### The defect formation energy of germanium vacancies: finding a suitable crystal

Which of 12 germanium vacancies has a defect formation energy of 9.4 eV, within 0.4 eV? To answer this, we calculate the defect formation energy of one candidate after another with PBEsol in Quantum ESPRESSO 7.5. We begin from the values of outward shift of the neighbours found in earlier calculations, which are given for each candidate in the table.

| candidate | crystal structure | defect | mean outward shift of neighbours (Å) |
|---|---|---|---|
| ZnGeN2 | R3m | Ge vacancy, cell of 27 atoms | 0.293 |
| W2Ge3 | I4/mmm | Ge vacancy (14-fold site), cell of 24 atoms | -0.019 |
| Sc2GeTe3Se | – | Ge vacancy, sheet, cell of 27 atoms | -0.120 |
| Si2Ge3SnN8 | Pm | Ge vacancy (site 2 of 3), cell of 27 atoms | 0.160 |
| MoSiGe | I4mm | Ge vacancy, cell of 26 atoms | -0.022 |
| HfNiGe | half-Heusler | Ge vacancy, cell of 23 atoms | 0.070 |
| Cr3Ge | Pm-3n | Ge vacancy, cell of 31 atoms | -0.087 |
| TiGeO4 | I4_1/a | Ge vacancy, cell of 23 atoms | 0.157 |
| Mg2SiGeO6 | R3 | Ge vacancy, cell of 39 atoms | 0.193 |
| Si3Ge4Sn | R3m | Ge vacancy (site 1 of 4), cell of 31 atoms | -0.594 |
| GeSnO4 | Cmmm | Ge vacancy, cell of 23 atoms | 0.141 |
| Ge2SiN4 | Pm | Ge vacancy (site 4 of 4), cell of 27 atoms | 0.001 |

Among germanium vacancies, a larger outward shift of the neighbours has mostly gone together with a higher defect formation energy in earlier results. We use this tendency to choose among the candidates.

1. We begin with the Ge vacancy in Mg2SiGeO6, for which the calculation gives 10.7 eV.
2. Too high a value calls for a smaller outward shift of the neighbours. The next candidate is the Ge vacancy in GeSnO4, at 0.141 Å, and it yields 11.6 eV.
3. For the Ge vacancy in GeSnO4, the value moved away from the target rather than toward it. The outward shift of the neighbours is therefore not the only factor, and the search goes on. Since the value is too high, the next candidate should have a smaller outward shift of the neighbours. We choose the Ge vacancy in Ge2SiN4 (0.001 Å), which gives 9.3 eV.

The result matches the target of 9.4 eV within the tolerance, so this is the crystal we were looking for.